A crystal with a density of 3.5 g/cm³, to within 0.2 g/cm³, is to be found among 12 crystals that contain selenium. Each candidate is calculated in turn with PET-OMAD-S in UPET 0.3.1.

The mean atomic mass of each candidate is already known and is listed below.

| candidate | structure | mean atomic mass (u) |
|---|---|---|
| HgSe2C2 | Pc | 76.51 |
| K2Li2SeS | Imma | 33.85 |
| Cd7Se2S5 | I-4m2 | 78.94 |
| Hg2GeSe4 | I-4 | 112.81 |
| Zn5CdTe5Se | P3m1 | 96.36 |
| Mg2Zn2CdSe5 | I-4m2 | 68.66 |
| SnPb3Te2Se2 | Pm | 144.18 |
| AlGaIn2Se6 | R3 | 80.02 |
| ZnPtTeSe | P4/mmm | 116.76 |
| Pb2SeS | P3m1 | 131.36 |
| Na3PSe4 | P-42_1c | 51.98 |
| Zn4TeSe2S | Amm2 | 72.39 |

In the earlier results for crystals that contain selenium, the density was mostly higher for crystals whose mean atomic mass is higher. This trend guided the order in which candidates were examined.

Mg2Zn2CdSe5 is calculated first. A density of 4.6 g/cm³ is obtained. With the result too high, Na3PSe4 is taken next, as its mean atomic mass of 51.98 u is lower. It gives 3.6 g/cm³. The target 3.5 g/cm³ is thereby met, so this crystal was taken as the one looked for.